This memo records a search for the biaxial strain in the (010) plane at which TaNbP2 (Cm) has a density of 8.81 g/cm³, within 0.01 g/cm³, using PBEsol in GPAW. The accessible settings are limited to -0.8, 0, +0.8 and +1.6 %.

Run 1 at -0.8 %: 9.06 g/cm³. The current value is too high. Since stretching a crystal usually lowers its density, the next run uses +0.8 %. It gives 8.90 g/cm³. A straight line through the last two runs reaches the target at about +1.70 %. The nearest available setting is +1.6 %, which gives 8.81 g/cm³. This is within tolerance of the target, and the search ends.

The table below lists every run described above, in order of execution.

| strain (%) | density (g/cm³) |
|---|---|
| -0.8 | 9.06 |
| 0.8 | 8.90 |
| 1.6 | 8.81 |